This search looked for the pressure at which Sr3SiS (P3m1) had a lattice parameter a of 4.7429 Å, within 0.0080 Å. All runs used PET-OMAD-S in UPET. The available settings were 0, 1, 2 and 4 GPa, and no runs were made at other values.

We started at 0 GPa, which gave 4.8392 Å.

So far the value had been too high. It is established that pressure usually shortens the lattice parameters, so 2 GPa was chosen for the next run, and it gave 4.7454 Å. The value fell within the tolerance around the target of 4.7429 Å, which ended the search.